**Biaxial strain in the (001) plane needed for a chosen in-plane stress in B2AsN (P-4m2)**

Target: an in-plane stress of -9.9 GPa for B2AsN (P-4m2), within 0.9 GPa. Setting: biaxial strain in the (001) plane. Method: r2SCAN+rVV10 in VASP. Runs can be done only at -2, -1, +1 and +2 %, and at no other settings.

The search opens with a run at -1 %. The result is -4.8 GPa. So far the result is too high, and more stretching needs more tensile stress. That points to -2 %, and the run there gives -9.9 GPa. That is within tolerance of the target, so the search stops here after two runs.